Which of 10 crystals that contain tin reaches an effective hole mass of 0.35 mₑ? A deviation of up to 0.05 mₑ is accepted. The candidates are calculated one after the other, using r2SCAN in VASP. Each crystal structure was first relaxed with LDA. The present values were calculated afterwards. The minimum direct gap of each candidate is known from earlier calculations. The values are listed below.

\begin{tabular}{lr}
\hline
candidate & minimum direct gap (eV) \\
\hline
SrTiSnPbO6 (I-4) & 3.41 \\
ZrSnPb2O6 (R3m) & 3.50 \\
ZrSnPb2O6 (P4mm) & 3.11 \\
MgZnSn2O6 (R3) & 2.98 \\
BaSnS2 (P2\_1/c) & 2.14 \\
ZrTiSn2S2O4 (I4mm) & 1.27 \\
Ti2SnPbO6 (P4/mmm) & 1.45 \\
HfGeSn2O8 (Cmm2) & 2.76 \\
SnPbBi2O6 (R3) & 2.65 \\
SrSnS2 (P2\_1/c) & 1.53 \\
\hline
\end{tabular}

Among crystals that contain tin, a larger minimum direct gap mostly goes with a larger effective hole mass. Earlier results show this. The search uses it as a guide.

First, ZrSnPb2O6 (P4mm) is tried. Its effective hole mass is 0.67 mₑ. Since the value is too high, SnPbBi2O6 follows. Its minimum direct gap of 2.65 eV is smaller. The calculation gives 1.28 mₑ. The result for SnPbBi2O6 moved away from the target. This goes against the rule of thumb. The minimum direct gap is not all that counts. Since the value is too high, ZrTiSn2S2O4 follows. Its minimum direct gap of 1.27 eV is smaller. The calculation gives 0.35 mₑ. This crystal matches the target of 0.35 mₑ. The search is complete after three runs.